## Finding a target mean nearest-neighbour distance among crystals that contain oxygen

Goal: among 16 crystals that contain oxygen, one with a mean nearest-neighbour distance of 2.5431 Å, within 0.0500 Å. I run r2SCAN+D3(BJ) in VASP on the candidates one after the other.

I list the known mean atomic mass of every candidate here:

| candidate | structure | mean atomic mass (u) |
|---|---|---|
| Al2O3 | R3m | 20.39 |
| SnPbO2 | P4mm | 89.48 |
| As3H5O10 | P-1 | 21.66 |
| Al2CdSnO6 | P-3m1 | 38.11 |
| Hg2TeO3 | Pma2 | 96.13 |
| ZnSnO2 | P2_1/m | 54.02 |
| SrTl2O2 | R-3m | 105.68 |
| As2PH5O10 | P-1 | 19.21 |
| BaSrTl4O4 | P2/m | 110.65 |
| InAuO2 | P4/mmm | 85.95 |
| MnC2O6 | P2_1/c | 19.44 |
| MgZnO2 | R-3m | 30.42 |
| MgSn3O4 | Pmm2 | 55.55 |
| Ba4SnPbO8 | Cmmm | 71.66 |
| Ag2TeO3 | Pma2 | 65.22 |
| As4SeO | Pc | 65.78 |

Among crystals that contain oxygen, a higher mean atomic mass has mostly gone with a larger mean nearest-neighbour distance in earlier results, so I let that guide the choice.

For MgSn3O4, the first candidate, the result is 2.0935 Å. Too low. I moved to SnPbO2, whose mean atomic mass is higher (89.48 u), and got 2.2255 Å. That is too low, so next is a crystal with a higher mean atomic mass: BaSrTl4O4, at 110.65 u. It gives 2.5763 Å. This is within tolerance, so the search ends here after three runs.